# Searching crystals of space group R3m that contain sulfur for a target band gap

Among 13 crystals of space group R3m that contain sulfur, which one has a band gap of 1.267 eV, within 0.090 eV? We calculate the band gap one candidate at a time with LDA in GPAW 26.7.0. The starting point is a set of structures relaxed with r2SCAN, a different method from the one behind these results. To guide the choice, this is the mean atomic mass of every candidate, already known:

| candidate | mean atomic mass (u) |
|---|---|
| BeCd3SeS3 | 65.2 |
| CdZnS2 | 60.5 |
| CdPbTeS | 119.8 |
| CdHgS2 | 94.3 |
| ZnAlPS | 38.8 |
| GeSnSeS | 75.6 |
| RbS3Cl | 43.4 |
| MgZnS2 | 38.5 |
| ZnHgS2 | 82.5 |
| ZnHgSeS | 94.3 |
| Zn3BeSeS3 | 47.5 |
| Hg2TeS | 140.2 |
| ZnCdSeS | 72.2 |

Earlier results for crystals of space group R3m that contain sulfur show that a higher mean atomic mass mostly goes with a smaller band gap, and we use that to pick the next candidate. Beginning with ZnHgSeS, we get a band gap of 0.000 eV. Since that is too low, Zn3BeSeS3, with a lower mean atomic mass of 47.5 u, is next. Result: 2.205 eV. Drawing a straight line through the last two points, the target should sit near a mean atomic mass of 67.4 u. The closest remaining candidate is BeCd3SeS3, at 65.2 u, which gives 1.285 eV. So this is the crystal we were looking for.